Finding the biaxial strain in the (001) plane that gives AlGa3In4As2P6 (Pm) the wanted density

I want to find the biaxial strain in the (001) plane at which the density of AlGa3In4As2P6 (Pm) reaches 4.555 g/cm³, within 0.008 g/cm³, using SevenNet-l3i5 calculations in SevenNet. Runs are possible at -2.4, -1.6, -0.8 and 0 % and at no other setting.

At 0 % the result is 4.390 g/cm³. So far the result is too low. I know that stretching a crystal usually lowers its density, so the next setting to try was -0.8 %. It gave 4.442 g/cm³.

The linear estimate from the last two runs is about -2.54 %. I used -2.4 %, the closest setting, and got 4.550 g/cm³. -2.4 % gives 4.550 g/cm³ and meets the target of 4.555 g/cm³. Total: three runs.